**Data on AlInAsP (R3m): share of Al replaced by Ga and the resulting lattice parameter c**

The question is which share of Al replaced by Ga gives AlInAsP (R3m) a lattice parameter c of 7.1017 Å, within 0.0006 Å. It is answered by calculations with PBEsol, carried out in VASP. Calculations are available only at the following settings: 0, 33.3, 66.7 and 100 %.

The first setting tried is 0 %, and the value there is 7.0992 Å. The first run was made at a setting at one end of the range, and its value was too low, so only settings on one side remain. The next run therefore uses 66.7 %, which gives 7.1034 Å.

A straight line through the last two runs reaches the target at about 40 %. The nearest available setting is 33.3 %, which gives 7.1013 Å. The result agrees with the target of 7.1017 Å within the tolerance, so the search stops here.

The complete record of these runs follows, arranged in the order in which they were performed.

```json
[
  {"share replaced (%)": 0, "c (Å)": 7.0992},
  {"share replaced (%)": 66.7, "c (Å)": 7.1034},
  {"share replaced (%)": 33.3, "c (Å)": 7.1013}
]
```